Setting the minimum direct gap of Ga2AsP (P-4m2) by biaxial strain in the (001) plane

For Ga2AsP (P-4m2), I searched for the biaxial strain in the (001) plane that gives a minimum direct gap of 0.79 eV, within 0.03 eV. The runs used G0W0@PBE in ABINIT 10.8.3. Before these calculations, the structures were relaxed with PBE. The runs are limited to 0, +1, +2 and +3 %.

I started at +2 %. That gives 0.97 eV. The value is above the target. With a single run the direction is unclear, so I tried 0 %. That gives 1.30 eV. A linear estimate through the last two runs points to about +3.1 %. +3 % is the nearest setting available, and it gives 0.80 eV. That is within the tolerance, so the search stops here.

Below are all the runs I just described, in the order they were made.

```
strain (%)  minimum direct gap (eV)
2                              0.97
0                              1.30
3                              0.80
```